The question was at which share of Se replaced by S the lattice parameter a of In2CdSe4 (I-4) would reach 5.59 Å, within 0.01 Å. Calculations with PBEsol in SIESTA were used to answer it. No settings other than 0, 25, 50, 75 and 100 % could be used for the runs.

The value obtained in the first run, at 0 %, was 5.81 Å. The first run used the extreme setting at one end of the available range, and its value was already too high. Only settings on one side of it could therefore bring the value down, and the next run used 25 %, which gave 5.76 Å. Moving further in the same direction, to 75 %, gave 5.65 Å, since the last step had not gone far enough. The value had moved the right way but not far enough. The next run was made further along, at 100 %, and gave 5.60 Å. This lay within the tolerance of the target, and the search ended there after four runs.